The aim is to identify, among 14 crystals that contain aluminium, one whose elastic constant C11 equals 136 GPa within 9 GPa. Each candidate is calculated separately in SevenNet using SevenNet-0.

The following table lists the formation energy of the candidates, taken from previous calculations.

| candidate | formation energy (eV/atom) |
|---|---|
| Al2CuPt (P3m1) | -0.2973 |
| LuSc2AlO6 (P-6m2) | -3.3451 |
| AlCoRh2 (P-3m1) | -0.2717 |
| Al2CuPtRu2 (P4/mmm) | -0.4593 |
| Nb2Al5Cu2Rh5 (P4mm) | -0.6997 |
| ScAl4BN6 (P3m1) | -1.2351 |
| Al2GaInO6 (P-6m2) | -2.0470 |
| AlGaB2N4 (P3m1) | -0.7548 |
| YAl4N5 (R-3m) | -1.1599 |
| AlRu (CsCl type) | -0.6909 |
| Al3CoNiRh (P3m1) | -0.7940 |
| AlNi (CsCl type) | -0.6697 |
| Ti2AlCu (P3m1) | -0.1471 |
| ScAlIn2O6 (R3) | -2.3977 |

For crystals that contain aluminium, previous results show a tendency for the elastic constant C11 to be lower where the formation energy is higher. This is used to guide the search.

Calculated first, AlGaB2N4 gives an elastic constant C11 of 394 GPa. That is too high, so the next candidate has a higher formation energy: Ti2AlCu, at -0.1471 eV/atom. It gives 123 GPa. A straight line through the last two results puts the target at a formation energy of about -0.1763 eV/atom. Among the remaining candidates, AlCoRh2 comes nearest, with -0.2717 eV/atom, and it gives 131 GPa. The result is within the tolerance, and the search ends with this crystal.